# Finding the biaxial strain in the (001) plane that gives Mg4ZnO5 (I4/mmm) a chosen volume per atom

In this part I wanted to find out at which biaxial strain in the (001) plane the volume per atom of Mg4ZnO5 (I4/mmm) reaches 9.345 Å³, within 0.030 Å³. To answer this I ran calculations with PBEsol in VASP 6.6.1. My calculations are limited to the settings -1.2, 0, +1.2 and +2.4 %.

The first calculation was at 0 %, and the result was 9.422 Å³. The value so far was too high. Since stretching a crystal usually gives it more volume, I moved to -1.2 %, which gave 9.280 Å³. Neither -1.2 % nor 0 % gives a result within the tolerance of the target, although the target of 9.345 Å³ lies between their results and the two settings are neighbours. The best I could get was 9.280 Å³ with -1.2 %. A straight line between the two results reaches the target at roughly -0.7 %.